Finding the biaxial strain in the (100) plane that gives ZrHf3O8 (I-42m) the wanted density

We're searching for the biaxial strain in the (100) plane that gives ZrHf3O8 (I-42m) a density of 9.25 g/cm³, plus or minus 0.04 g/cm³, by running PBEsol in CP2K at several settings. We can only run the calculation at a fixed set of settings, namely -1.5, 0, +1.5 and +3 %.

We start at 0 % and get 9.59 g/cm³. The value so far is too high. We know that stretching a crystal usually lowers its density, so the next setting should lie on the side that corrects this. That points to +3 %, which gives 9.15 g/cm³. The runs at 0 % and +3 % lie on either side of the target. A setting in between, +1.5 %, gives 9.37 g/cm³. Between +1.5 % and +3 % there is no other setting to try, and the target of 9.25 g/cm³ lies between their results. Neither is within the tolerance. The best we have is +3 %, with 9.15 g/cm³. A straight-line interpolation suggests the target would sit near +2.3 %.